Search for the pressure that yields a target volume per atom in GaN (P-6m2)

A target volume per atom of 10.02 Å³ for GaN (P-6m2), within 0.03 Å³, is approached by varying the pressure, with each run computed using PBE in the unnamed plane-wave code. Only the settings -2, -1, 0, 0.3, 0.7, 1.5, 3, 5, 7.5 and 10 GPa were accessible to the calculations.

A value of 10.32 Å³ results from the initial calculation at 0 GPa. 5 GPa was tried next, because the value so far was too high and pressure lowers the volume per atom. It gave 10.04 Å³. The tolerance is therefore satisfied, and the search was completed after two runs.